Adjusting the strain along [0001] under uniaxial stress to set the uniaxial stress of AlCuO2 (R-3m)

We sought the strain along [0001] under uniaxial stress at which AlCuO2 (R-3m) had a uniaxial stress of −6.368 GPa, within 1.000 GPa, and answered the question with r2SCAN in VASP 6.6.1. No settings other than -2, -1, +1 and +2 % could be used for the runs.

The value obtained in the first run, at +2 %, was 10.765 GPa. The value obtained so far was too high. Since more stretching needs more tensile stress, the next run used +1 %, which gave 5.523 GPa. A straight line through the last two runs reached the target at about −1.3 %. The nearest available setting was −1 %, which gave −5.803 GPa. This met the target: at −1 %, the value was −5.803 GPa, after three runs in all.